Using HSE06@PBE in GPAW, we calculate the minimum direct gap of candidates from a set of 10 crystals that contain nitrogen, one at a time, until one lies within 0.1 eV of 1.7 eV. All structures used here were first relaxed with r2SCAN. For every candidate, the mean atomic mass is known beforehand and listed here.

```
candidate   structure  mean atomic mass (u)
YGaN2            P3m1                 46.66
YInN2          P2_1/m                 57.94
Al5InN6          P3m1                 27.81
HfSi4GeN8          Pm                 33.97
Al2GaIn3N6       P3m1                 46.02
NaNbN2           R-3m                 35.98
In5BN6             R3                 55.75
Y3GeN3O2         Fmm2                 45.93
GaAlN2             Cm                 31.18
P3N5             Imm2                 20.37
```

The choice is guided by what earlier results show for crystals that contain nitrogen: where the mean atomic mass is higher, the minimum direct gap is mostly smaller. The search begins with NaNbN2. Its minimum direct gap is 2.6 eV. That is too high, so we move to a crystal with a higher mean atomic mass: Y3GeN3O2, at 45.93 u. It gives 3.7 eV. The result for Y3GeN3O2 breaks the rule of thumb, a reminder that the mean atomic mass is not the only factor. The search continues. To bring the result down, we choose YInN2, whose mean atomic mass of 57.94 u is higher. Its result is 1.7 eV. That matches the target within the tolerance, and the search ends with this crystal.